To find the biaxial strain in the (11-20) plane at which the minimum optical phonon frequency of InAs (wurtzite) is 42.3 cm⁻¹, within 0.5 cm⁻¹, I ran a series of calculations with LDA in VASP. Bear in mind that the calculations can be set up at -2.4, -1.2, 0, +1.2 and +2.4 % and at no other settings.

To begin with I tried 0 %, which gave 37.0 cm⁻¹. The value was too low. A single run says nothing about the direction, so the second run went to +2.4 %, where the result was 42.5 cm⁻¹. Since this lies within the tolerance, the search was complete after two runs.